Among 13 crystals of two elements, the search looks for an effective hole mass of 2.1 mₑ, allowing 0.1 mₑ. Each candidate is calculated separately with PBEsol in GPAW.

Previous calculations provide the following band gap for the candidates.

| candidate | structure | band gap (eV) |
|---|---|---|
| Si5Ge | Pm | 0.4 |
| K2S3 | Cmc2_1 | 1.2 |
| BAs | zinc blende | 1.1 |
| MgS | rock salt | 2.7 |
| AlP | zinc blende | 1.5 |
| CaF2 | Pnma | 7.7 |
| Si3Ge2 | Cm | 0.4 |
| Si3N4 | P31c | 4.5 |
| Si9Ge | I-4 | 0.5 |
| Si7Ge | Amm2 | 0.4 |
| Y2O3 | P-3m1 | 4.2 |
| HfO2 | Pca2_1 | 4.3 |
| TlCl | rock salt | 2.0 |

For crystals of two elements, earlier results link a larger band gap to a larger effective hole mass in most cases. Candidates are chosen with this in mind.

1. First, Si3Ge2 is calculated. Result: 0.2 mₑ.
2. Too low. A crystal with a larger band gap is chosen, Si3N4 (4.5 eV), and gives 1.4 mₑ.
3. A straight line through the two latest results gives a band gap of about 6.9 eV. CaF2 comes nearest with 7.7 eV, and its result is 2.1 mₑ.

The search ends with this crystal.